### Pressure as a control on the lattice parameter a of CdZnS2 (P-4m2)

Using PBEsol in CP2K, we look for the pressure that brings the lattice parameter a of CdZnS2 (P-4m2) to 3.917 Å, within 0.002 Å. We treat the settings as a discrete list: 0, 0.5, 1 and 2 GPa. A run at any value outside this list is not possible.

We begin at 2 GPa, which gives 3.900 Å. The last value is too low, and pressure usually shortens the lattice parameters. So we step to 1 GPa, where the calculation returns 3.918 Å. We are now within the tolerance, so no further run is needed. The search takes two runs in total.